What we want is the biaxial strain in the (10-10) plane at which La2SeO2 (P-3m1) has a band gap of 3.453 eV, give or take 0.005 eV. To find it, we run HSE06@PBE calculations in GPAW. One thing to keep in mind is that the structures were relaxed beforehand with a different method, PBEsol. The runs available to us cover -0.5, 0, +0.5 and +1 %, and nothing in between.

The first run, at -0.5 %, gives 3.503 eV.

Look at where we started: an end of the range, and the value was already too high. Only one direction is left, so we go to +0.5 %, which gives 3.453 eV. Here the result is inside the tolerance, and the search is done after two runs.